**Crystals of space group Imm2: looking for a chosen mean nearest-neighbour distance**

The aim is to find, among 12 crystals of space group Imm2, one whose mean nearest-neighbour distance is 2.5262 Å to within 0.0400 Å. Each candidate is calculated in turn with r2SCAN+D3(BJ), using VASP.

For every candidate, the mean atomic mass is known in advance. Here they are:

```
candidate    mean atomic mass (u)
GaB3N4                      19.77
Mo2Se3S                     76.81
Al3SbAs2                    58.76
ReMo3S8                     60.88
Ga3In2As3N2                 69.16
TaNb3S8                     59.68
InB3As2N2                   40.64
AlB7N8                      13.42
Ga3As2P                     65.00
WMo3Se8                     91.95
Hf2SeS3                     88.69
Ag2Bi2SO3                   89.22
```

In earlier results for crystals of space group Imm2, the ones whose mean atomic mass is higher mostly have a mean nearest-neighbour distance that is larger, so the mean atomic mass is a useful guide here. First up is Ga3In2As3N2, with a mean nearest-neighbour distance of 2.2814 Å. That is too low, so a crystal with a higher mean atomic mass is next: Hf2SeS3, whose mean atomic mass is 88.69 u. It gives 2.5558 Å. With that, the crystal we were after is found, after two runs.